PBEsol calculations in VASP 6.6.1, one candidate at a time, seek an effective hole mass of 0.29 mₑ (within 0.04 mₑ) among 11 crystals of four elements. Values of minimum direct gap for the candidates, taken from earlier calculations:

```json
[
  {"candidate": "GaPSe2S2", "structure": "C2", "minimum direct gap (eV)": 1.8},
  {"candidate": "LaTaSn2O6", "structure": "R-3", "minimum direct gap (eV)": 2.5},
  {"candidate": "Cd4TeSe2S", "structure": "Pmm2", "minimum direct gap (eV)": 0.4},
  {"candidate": "Y2AlGaP4", "structure": "Cm", "minimum direct gap (eV)": 1.1},
  {"candidate": "MgZn2CdSe4", "structure": "P3m1", "minimum direct gap (eV)": 0.9},
  {"candidate": "Y2AlGa3N6", "structure": "P3m1", "minimum direct gap (eV)": 1.4},
  {"candidate": "Sr2HfPbO6", "structure": "P4/m", "minimum direct gap (eV)": 1.8},
  {"candidate": "La2YAlO6", "structure": "R-3", "minimum direct gap (eV)": 4.3},
  {"candidate": "Zn4Cd3Se3S4", "structure": "R3m", "minimum direct gap (eV)": 0.7},
  {"candidate": "K6NbAsSe8", "structure": "R3", "minimum direct gap (eV)": 1.3},
  {"candidate": "AlGa3As3P", "structure": "R3m", "minimum direct gap (eV)": 0.9}
]
```

In earlier results for crystals of four elements, the effective hole mass is mostly larger where the minimum direct gap is larger. Candidates are chosen accordingly. The search starts with GaPSe2S2, whose effective hole mass comes out as 0.62 mₑ. Too high, hence a smaller minimum direct gap. MgZn2CdSe4, at 0.9 eV, gives 0.31 mₑ. This crystal meets the target 0.29 mₑ within the tolerance and ends the search after two runs.